This page records a search among 10 crystals of space group Pc that contain tin for a volume per atom of 25.413 Å³, within 0.500 Å³. Each candidate is calculated in turn with PET-OMat-S in UPET.

Already available for all candidates is the mean atomic mass, as listed below.

| candidate | mean atomic mass (u) |
|---|---|
| Mg2GeSnN4 | 37.0 |
| Zn2SiSnN4 | 41.7 |
| Zn2GeSnN4 | 47.3 |
| HfZn2SnN4 | 60.5 |
| Mg2SiSnN4 | 31.4 |
| La2ZnPd2Sn | 112.5 |
| HfSnS4 | 70.9 |
| ZrSnO4 | 45.7 |
| La2ZnAg2Sn | 112.9 |
| La2ZnCu2Sn | 98.2 |

Among crystals of space group Pc that contain tin, a higher mean atomic mass has mostly been found together with a larger volume per atom in earlier results. The choice of the next candidate was guided by this.

1. The search is started with HfZn2SnN4. Its volume per atom is found to be 13.826 Å³.
2. The result is below the target. La2ZnAg2Sn, whose mean atomic mass is higher (112.9 u), is calculated next, and 25.400 Å³ is obtained.

The target of 25.413 Å³ is met within the tolerance, so this crystal is the one that was looked for.